For RuGe (P2_13), the task is to tune the pressure until the lattice parameter a is 4.79 Å, within 0.01 Å. Each setting is calculated with r2SCAN in VASP. The available settings are 0, 2, 4 and 8 GPa, and any answer must come from this list.

Our first calculation was done at 0 GPa. It gives 4.86 Å.

Our current value was too high. Physics helps here: pressure usually shortens the lattice parameters. That fixes the side of the next setting, 4 GPa, and the run there gave 4.82 Å.

Drawing a straight line through the last two results puts the target at roughly 7.0 GPa. The next run was therefore at 8 GPa, the nearest available setting, and gives 4.79 Å.

This lies close enough to the target value of 4.79 Å, so no further runs are needed.

For reference, all of these runs are collected in the following table in the order they were carried out.

```json
[
  {"pressure (GPa)": 0, "a (Å)": 4.86},
  {"pressure (GPa)": 4, "a (Å)": 4.82},
  {"pressure (GPa)": 8, "a (Å)": 4.79}
]
```